The question is at what biaxial strain in the (10-10) plane the volume per atom of HfMo2N3 (P-6m2) equals 11.158 Å³, give or take 0.030 Å³. Each run is a PBE calculation in VASP 6.6.1. The available settings are -1.5, 0, +1.5 and +3 %, and no others.

Run one is at 0 % and yields 10.707 Å³.

The value so far is too low. Since stretching a crystal usually gives it more volume, the next setting to try is +1.5 %. It gives 10.924 Å³.

The linear estimate from the last two runs is about +3.1 %. The closest available setting is +3 %, and it gives 11.149 Å³.

That is within the tolerance, so the search stops here.

Below is a summary of the runs, in the sequence they were carried out.

| strain (%) | volume per atom (Å³) |
|---|---|
| 0 | 10.707 |
| 1.5 | 10.924 |
| 3 | 11.149 |